At which biaxial strain in the (110) plane does ZnCu2SiTe4 (I-42m) have a strain normal to the plane of 2.6 %, to within 0.2 %? We address this with PET-OMat-S calculations in UPET 0.3.1. The set of possible settings was limited to -3, -1.5, +1.5 and +3 %.

The starting point is +3 %. It gives -1.9 %. The value obtained so far is too low. Since a crystal that is stretched in a plane usually gets thinner across it, the search moves to -1.5 %. This run gives 1.1 %. Fitting a straight line to the last two runs points to about -3.8 %. We take -3 % as the nearest option. The result is 2.5 %. This value meets the target of 2.6 % within the tolerance. The search is complete.